# Selecting from crystals of space group Fm-3m that contain tin by Young's modulus

This section describes a search among 9 crystals of space group Fm-3m that contain tin for a Young's modulus of 39.9 GPa, within a tolerance of 5.0 GPa. Each candidate was calculated in turn with PET-MAD-S 1.6 as implemented in UPET 0.3.1. From earlier calculations, the formation energy of each candidate is known. We list these values here.

```
candidate   formation energy (eV/atom)
Cs2SnF6                         -3.014
Cs2SnI6                         -1.240
Rh7Sn                           -0.117
Au7Sn                            0.022
K2SnI6                          -1.126
BaSrSn6                         -0.358
Pt7Sn                           -0.196
Cs2SnPbCl6                      -1.718
In2SnF6                         -2.322
```

For crystals of space group Fm-3m that contain tin, earlier results indicate that the Young's modulus is mostly higher where the formation energy is higher. The choice of candidates follows this trend.

Starting with Rh7Sn, we obtain a Young's modulus of 292.9 GPa. The value lies above the target. A crystal with a lower formation energy is therefore next: Cs2SnF6, whose formation energy is -3.014 eV/atom. It gives 41.2 GPa. That matches the target of 39.9 GPa, so this is the crystal sought, found after two runs.